One candidate at a time, PBE+D3 calculations in CP2K 2026.2 give the formation energy of 9 crystals that contain mercury, until one reaches -2.196 eV/atom within 0.060 eV/atom.

The mean atomic mass of each candidate is already known and is listed below.

```
candidate,structure,mean atomic mass (u)
Cd4Hg2Se5S,P3m1,106.5
Li2HgSiTe4,I-42m,94.1
Ba2Al2HgO6,R-3m,56.8
Hg2SeS,P3m1,128.1
HgPbTe2,P3m1,165.7
Ba2Ga2HgO6,R-3m,64.6
Zn5Hg2TeS6,R3m,74.9
Ba2In2HgO6,R-3m,72.8
HgCdTe2,P3m1,142.1
```

In crystals that contain mercury, the formation energy is mostly higher when the mean atomic mass is higher, as earlier results show. The search uses this trend to pick candidates.

Calculation of Ba2Ga2HgO6 comes first and gives -1.755 eV/atom. To lower the result, the search moves to a lower mean atomic mass, choosing Ba2Al2HgO6 (56.8 u). Its result is -2.188 eV/atom. The value meets the target -2.196 eV/atom within the tolerance, so this crystal is the result of the search.